# Screening crystals of space group R3m that contain sulfur for a given mean nearest-neighbour distance

This section describes a search among 11 crystals of space group R3m that contain sulfur for a mean nearest-neighbour distance of 2.7884 Å, within a tolerance of 0.0200 Å. Each candidate was calculated in turn with MACE-MPA-0 as implemented in MACE. Before the search, the mean atomic mass of each candidate was already available. It is listed below.

```
candidate    mean atomic mass (u)
NaCu3SO                        44
In2CS                          68
LiGaS2                         35
LiAlS2                         25
MgPbSeS                        86
Al2CS                          25
CrCuS2                         45
Zn3Cd2Se2S3                    68
BaMgSO                         52
Zn5Te2SeS2                     73
CrTlS2                         80
```

For crystals of space group R3m that contain sulfur, earlier results indicate that the mean nearest-neighbour distance is mostly larger where the mean atomic mass is higher. The choice of candidates follows this trend.

For the first candidate, NaCu3SO, the calculation yields a mean nearest-neighbour distance of 1.9487 Å. Too low a value calls for a higher mean atomic mass. The next candidate is MgPbSeS, at 86 u, and it gives 2.7998 Å. With this result, the crystal is identified after two runs.